The aim is to find which of 11 crystals that contain oxygen has a band gap of 1.676 eV, within 0.300 eV. The band gap is calculated for one candidate at a time with SCAN in GPAW. Before the present calculations, each structure was relaxed with PBEsol. Known values of mean atomic mass for all candidates are listed here.

| candidate | structure | mean atomic mass (u) |
|---|---|---|
| ZrHf2NbO8 | I-42m | 55.76 |
| Zr2TiO6 | I4/mmm | 36.26 |
| Li2CdSiO4 | Pmm2 | 27.30 |
| GaIn3O6 | R3 | 51.02 |
| SrNbO3 | cubic perovskite | 45.70 |
| K2Sn2O3 | R-3m | 51.94 |
| SiO2 | Ima2 | 20.03 |
| CaMgC2O6 | R-3 | 18.44 |
| Al2O3 | R-3c | 20.39 |
| BPO4 | I-4 | 17.63 |
| LuTaO4 | Cmmm | 69.99 |

The candidates are crystals that contain oxygen. For such crystals that contain oxygen, earlier results link a higher mean atomic mass with a smaller band gap in most cases. The choice relies on this link. Starting with SrNbO3, the result is 0.000 eV. The value falls short of the target, so the search moves to a lower mean atomic mass. Zr2TiO6, at 36.26 u, gives 1.875 eV. With this result the target of 1.676 eV is met, and the search stops after two runs.